Target: a density of 5.77 g/cm³, within 0.20 g/cm³. Candidates: 15 crystals of space group Cm. Each is calculated in turn with SevenNet-0, using SevenNet 0.13.0. Already known for every candidate is its mean atomic mass:

| candidate | mean atomic mass (u) |
|---|---|
| Al5Ga3SbP7 | 43 |
| Si5Ge2C5 | 29 |
| Mg2Zn5O7 | 35 |
| AlB5Sb6 | 68 |
| CuAg2SeC3S2N3 | 42 |
| TaWMoSi6 | 70 |
| Al2B2SbP3 | 36 |
| Al3InO6 | 29 |
| NiPd2Sb4 | 108 |
| Al5InSb6 | 82 |
| SrZrO3 | 45 |
| Si3GeO8 | 24 |
| AlBSbN | 43 |
| Ge2SnTe2Se | 100 |
| Al3In2BN6 | 34 |

Guide: among crystals of space group Cm, earlier results link a higher mean atomic mass with a higher density in most cases. Si5Ge2C5 is calculated first and gives 3.30 g/cm³. Too low, so next a crystal with a higher mean atomic mass: AlB5Sb6, at 68 u. It gives 5.69 g/cm³. The search is over: this is the crystal sought. Total: two runs.